For Si2N2O (Cmc2_1) we are looking for the strain along [010] under uniaxial stress that gives a band gap of 8.00 eV, with a tolerance of 0.01 eV. The calculations use GLLB-SC in GPAW. The geometry of each crystal comes from an earlier relaxation with PBEsol. The list of possible settings is short: 0, +1, +2 and +3 %. Nothing outside that list can be run.

We begin at 0 %, which gives 8.03 eV. Since the first run sat at one end of the range and its value was already too high, there is only one direction left to go. So we move to +2 %, which gives 7.97 eV. Putting a straight line through the last two results puts the target at roughly +1.0 %. The closest setting is +1 %, and there we get 8.00 eV. That is within the tolerance of the target, so the search ends here.